Using SevenNet with SevenNet-l3i5, shear modulus is calculated candidate by candidate to find which of 12 crystals of space group Pm-3m reaches 17.9 GPa within 3.0 GPa. For each candidate, the mean nearest-neighbour distance from earlier calculations is shown below.

| candidate | mean nearest-neighbour distance (Å) |
|---|---|
| Sn3PbTe4 | 3.227 |
| Sb | 3.109 |
| Ti3AlN4 | 2.113 |
| VAl3N | 2.171 |
| Mn4N | 2.027 |
| MgSc3O | 2.428 |
| Pt4Se3S | 2.627 |
| K3TlCl4 | 3.221 |
| TiV3N4 | 2.081 |
| FeNi3O4 | 2.132 |
| VCo3N | 2.008 |
| Sr3MgO | 2.911 |

Within crystals of space group Pm-3m, previous results link a larger mean nearest-neighbour distance mostly to a lower shear modulus. The next candidate is chosen with this in mind.

1. First in line is FeNi3O4, with a shear modulus of 93.2 GPa.
2. Next is Sb, whose mean nearest-neighbour distance of 3.109 Å is larger. Its result is 19.0 GPa.

This crystal is the one sought, and the search ends after two runs.